Using PBE+D3 in CP2K 2026.2, we calculate the mean nearest-neighbour distance of 9 crystals that contain oxygen one by one until one reaches 1.791 Å within 0.020 Å.

The known mean atomic mass of all candidates appears in the table below.

| candidate | mean atomic mass (u) |
|---|---|
| HgGeO3 (R32) | 64 |
| GaPO4 (I-4) | 27 |
| GeO2 (P4_2/nmc) | 35 |
| CaMgC2O6 (R-3) | 18 |
| LaAlO3 (I4/mcm) | 43 |
| Lu2AlGaO6 (C2/m) | 54 |
| ZnCuSn2O4 (I4mm) | 54 |
| In2O3 (R-3) | 56 |
| BaSn2PbO6 (I-42m) | 68 |

The search draws on earlier results for crystals that contain oxygen, in which the mean nearest-neighbour distance is mostly larger where the mean atomic mass is higher.

The search starts with BaSn2PbO6 and yields 2.230 Å. Too high. The next candidate, LaAlO3, has a lower mean atomic mass (43 u) and yields 2.035 Å. The result exceeds the target. We therefore pick CaMgC2O6, whose mean atomic mass is lower at 18 u, and obtain 1.491 Å. A linear estimate from the last two results suggests a mean atomic mass of about 32 u. Among those left, GeO2 is nearest, at 35 u. Its result is 1.797 Å. That matches the target of 1.791 Å, and the search stops after four runs.